This experiment searches 13 crystals that contain mercury for a mean nearest-neighbour distance of 2.652 Å, with a tolerance of 0.020 Å. The mean nearest-neighbour distance of each candidate is obtained separately with PET-MAD-S 1.6 in UPET.

The mean atomic mass of each candidate is already known and is listed below.

| candidate | structure | mean atomic mass (u) |
|---|---|---|
| ScAuHg2 | Heusler | 161 |
| Hg5Se4S | R3m | 135 |
| In2HgSe4 | I-4 | 107 |
| Zn4HgSe2S3 | Cm | 72 |
| MgHg2AsP | P3m1 | 106 |
| Ag2HgGeS4 | I-4 | 77 |
| CdHg4Se5 | I-4m2 | 131 |
| HgSnTeSe | P4/mmm | 131 |
| Cd2Hg5Te7 | R3m | 151 |
| CaLa4HgSe8 | I-4 | 102 |
| Cu2HgGeS4 | I-42m | 66 |
| Mg5Hg3 | P6_3/mcm | 90 |
| CdHg2Se3 | P3m1 | 125 |

The choice is guided by earlier results for crystals that contain mercury: in most of them, a higher mean atomic mass is accompanied by a larger mean nearest-neighbour distance.

First to be calculated is CdHg4Se5, with 2.676 Å. The result exceeds the target. The next candidate therefore has a lower mean atomic mass: CdHg2Se3 (125 u), which gives 2.670 Å. That identifies the crystal in question, and the search stops here.